## Locating the biaxial strain in the (100) plane at which KLiSnN2 (P-4m2) attains a target mean nearest-neighbour distance

The target is a mean nearest-neighbour distance of 2.227 Å ± 0.001 Å for KLiSnN2 (P-4m2). The biaxial strain in the (100) plane is varied and each setting is evaluated with PBEsol in VASP. Calculations are available only at the following settings: -1, -0.5, 0, +0.5 and +1 %.

At 0 %, the initial calculation yields 2.243 Å. The current value is too high. Since stretching a crystal usually moves its atoms apart, the next run uses -1 % and gives 2.228 Å. As this is within tolerance of the target value, no further runs are needed.